A target transverse speed of sound among crystals of space group Cmmm

The aim is to find, among 12 crystals of space group Cmmm, one with a transverse speed of sound of 3.938 km/s (tolerance 0.060 km/s). Each candidate is calculated in turn with MACE-MPA-0 in MACE 0.3.16.

The table lists the mean nearest-neighbour distance of each candidate, taken from earlier calculations.

| candidate | mean nearest-neighbour distance (Å) |
|---|---|
| MnFe2Ni5 | 2.509 |
| Sc2TaNbO8 | 2.016 |
| HfSiGeSnO8 | 1.878 |
| Ni2PdPt | 2.630 |
| BaSrHf2O6 | 2.234 |
| MgZnO2 | 1.968 |
| HfSnO4 | 2.093 |
| HfGeO4 | 1.952 |
| Ni3IrSi8 | 2.364 |
| NbGeO4 | 1.959 |
| HfSiO4 | 1.848 |
| ZrHfCo4Ge4 | 2.432 |

The choice is guided by earlier results for crystals of space group Cmmm: where the mean nearest-neighbour distance is larger, the transverse speed of sound is mostly lower.

We start with Ni2PdPt, which gives 2.478 km/s. Since the value is too low, we pick Sc2TaNbO8 with its smaller mean nearest-neighbour distance (2.016 Å) and obtain 3.933 km/s. That is within tolerance. This crystal is the one looked for, and the search ends.